## Finding the share of Pb replaced by Sn that gives LaPb3 (Cu3Au type) a chosen transverse speed of sound

The target is a transverse speed of sound of 1.29 km/s for LaPb3 (Cu3Au type), with a tolerance of 0.03 km/s. Runs with PET-OMAD-S in UPET are made at different values of the share of Pb replaced by Sn until it is met. Calculations are available only at 0, 33.3, 66.7 and 100 %.

A first run at 33.3 % gives 1.07 km/s.
The value so far falls short of the target. To find the direction, a second run is made at 0 %, which gives 0.90 km/s.
Drawing a straight line through the two latest points places the target near 76 %. The run is made at 66.7 %, the nearest available setting, and gives 1.31 km/s.
This lies within the tolerance of the target, and the search ends.

The complete sequence of runs is given in the table that follows.

| share replaced (%) | transverse speed of sound (km/s) |
|---|---|
| 33.3 | 1.07 |
| 0 | 0.90 |
| 66.7 | 1.31 |